# Which of the films with (110) faces meets a set ionisation energy

The aim was to find which of 11 films with (110) faces had an ionisation energy of 6.44 eV, within 0.10 eV. The ionisation energy was calculated for one candidate at a time with revTPSS in VASP. The geometries came from an earlier relaxation with PBE. For reference, the candidates' band gaps from earlier calculations were as follows.

```
candidate       crystal structure                     film  band gap (eV)
YSc2In2N5(110)               I4mm                    7.0 Å           0.45
MgSnP2(110)                 I-42d                    4.2 Å           1.66
YSc2GaN4(110)                   –  10 Å, Ga at the surface           0.29
SiGe(110)             zinc blende          4.0 Å, H-capped           2.20
YScInN3(110)                 I4mm                    9.5 Å           0.78
BaSrCl2F2(110)               Imma                    8.6 Å           5.45
InP(110)              zinc blende                    6.3 Å           0.68
InN(110)              zinc blende                    3.6 Å           1.21
MgCO3(110)                   Pnma                    7.0 Å           4.09
BN(110)               zinc blende                    6.4 Å           2.28
HfC(110)              zinc blende                    7.1 Å           0.42
```

The search drew on earlier results for films with (110) faces, in which a larger band gap mostly coincided with a higher ionisation energy. For YSc2In2N5(110), the first candidate, the result was 3.81 eV. Below target, so the search moved to a larger band gap: MgCO3(110) (4.09 eV) gave 6.50 eV. This was the crystal sought, and the search for 6.44 eV ended after two runs.